Screening crystals of space group Cmmm for a given formation energy

Among 12 crystals of space group Cmmm, one with a formation energy of −0.7081 eV/atom, within 0.0900 eV/atom, is sought. Calculations use HSE06 in the unnamed plane-wave code, for one candidate at a time. Earlier calculations give the mean nearest-neighbour distance of each candidate. The table lists these values.

```
candidate     mean nearest-neighbour distance (Å)
HfW2N                                        2.14
Co2IrSn3                                     2.61
Mn3Cd2Re3Ge4                                 2.60
V4C3O                                        2.01
IrWO4                                        1.96
AlMoO4                                       1.89
Al3Ir5                                       2.58
Zr3TaC4                                      2.29
Al6Co2RhRu3                                  2.51
InMoO4                                       1.97
GaMoO4                                       1.93
LuWO4                                        1.98
```

The choice follows a trend seen in earlier results for crystals of space group Cmmm. Those with a larger mean nearest-neighbour distance mostly have a higher formation energy.

1. For GaMoO4, the first candidate, the formation energy is −1.8434 eV/atom.
2. The result is too low. We turn to a larger mean nearest-neighbour distance and choose Zr3TaC4 (2.29 Å). It yields −0.9903 eV/atom.
3. This lies below the target. We therefore try Al6Co2RhRu3, whose mean nearest-neighbour distance is larger, at 2.51 Å. Its result is −0.8094 eV/atom.
4. Too low. The next candidate should have a larger mean nearest-neighbour distance. Al3Ir5, at 2.58 Å, gives −0.7403 eV/atom.

This meets the target of −0.7081 eV/atom, so the search ends here.